At which thickness of a film with (111) faces does the minimum direct gap of Rb2PdCl6 (Fm-3m) come to 1.450 eV, within 0.020 eV? Calculations with PBEsol in CP2K 2026.2 answer this. Calculations can be run only at the following settings: 5.7, 11.4, 17.1 and 22.8 Å.

Starting at 17.1 Å, the calculation gives 1.189 eV.

That is below the target, but one point does not tell which way to go. A run at 5.7 Å gives 1.457 eV.

That result is close enough to 1.450 eV, and the search stops.